We determine the pressure for which the mean nearest-neighbour distance of TaVO4 (Cmmm) equals 1.9486 Å within 0.0030 Å, and we do so by running MACE-MPA-0 calculations in MACE 0.3.16. We can only run the calculations at 0, 5, 10, 15 and 20 GPa.

At 0 GPa, our first run yields 2.0017 Å. So far the result is too high. We know that pressure usually brings the atoms closer together. This points to 10 GPa, which yields 1.9769 Å. We fit a straight line to the last two runs and find the target at roughly 21.4 GPa. Running at 20 GPa, the nearest available setting, gives 1.9479 Å. This meets the target of 1.9486 Å within the tolerance, and the search finishes after three runs.